The target is a density of 5.505 g/cm³ for Cr2AlB2 (Cmmm), with a tolerance of 0.009 g/cm³. The setting varied is biaxial strain in the (100) plane. Each run is a PBEsol calculation in SIESTA 5.4.2. Calculations can be run at -1, -0.5, 0, +0.5 and +1 % and at no other settings.

At 0 %, the first result is 5.458 g/cm³. A value that is too low calls for a change of setting. It is known that stretching a crystal usually lowers its density. This points to -1 %. With -1 %, the value is 5.544 g/cm³. By a straight line through the last two results, the target lies at about -0.55 %. -0.5 % is the nearest setting that can be used. It gives 5.501 g/cm³. The search ends here, after three runs. The result is within the tolerance.